We want the strain along [100] under uniaxial stress at which Mg2SiO4 (Pnma) has a volume per atom of 10.626 Å³, give or take 0.009 Å³. I used rigid-ion Morse in LAMMPS 22 Jul 2025 to find it. I can only run it at -1.6, -0.8, 0, +0.8 and +1.6 %.

Starting at 0 %, I got 10.585 Å³. The current value is too low. The relevant fact here is that stretching a crystal usually gives it more volume. Following it, the next setting is +1.6 %. That run gives 10.679 Å³. A linear estimate through the last two runs points to about +0.70 %. +0.8 % is the nearest setting available, and it gives 10.631 Å³. This is close enough to 10.626 Å³. The search ends after three runs.